GeSnSe4 (single layer): choice of biaxial strain in its plane for a target ionisation energy

This entry looks for the biaxial strain in its plane at which GeSnSe4 (single layer) has an ionisation energy of 5.975 eV, within 0.020 eV. The runs use PBE in VASP 6.6.1. No setting other than -2.4, -1.2, 0, +1.2 and +2.4 % is open for a run.

At 0 %, the first result is 5.816 eV.
Too low. A single run cannot show the direction, so +2.4 % is tried next. It gives 6.032 eV.
The results at 0 % and +2.4 % bracket the target. +1.2 % lies between them and is tried next. The result is 5.929 eV.
Between +1.2 % and +2.4 % there is no further setting. The target of 5.975 eV lies between their two results. Each misses it by more than the tolerance. The closer is +1.2 %, giving 5.929 eV. A linear estimate places the target near +1.7 %.